### Finding the strain along [0001] under uniaxial stress that gives MgBe2N2 (P-3m1) a target minimum direct gap

We look for the strain along [0001] under uniaxial stress at which MgBe2N2 (P-3m1) has a minimum direct gap of 4.76 eV, within 0.02 eV, using TPSS calculations in VASP 6.6.1. Calculations are available only at the following settings: -1, -0.5, 0, +0.5 and +1 %.

At 0 %, the result is 4.96 eV.
Since the result is too high and one run cannot tell the direction, a second run follows at -0.5 %. It gives 5.05 eV.
From the last two runs, a linear estimate gives about +1.11 %. The closest available setting, +1 %, yields 4.77 eV.
Here the result meets the tolerance, and the search ends.